For Sb2S3 (R-3m), the lattice parameter a depends on the share of S replaced by Se. We look for the setting that gives 6.7149 Å, within 0.0100 Å, using PBE+D3(BJ) in VASP 6.6.1. Not every setting can be computed. The runs are limited to 0, 16.7, 50, 83.3 and 100 %.

A first calculation at 16.7 % gives 6.7590 Å.

The result is too high, but one point alone does not show the direction. A second run at 0 % gives 6.7197 Å.

That value is near enough to the target, so we stop after two runs.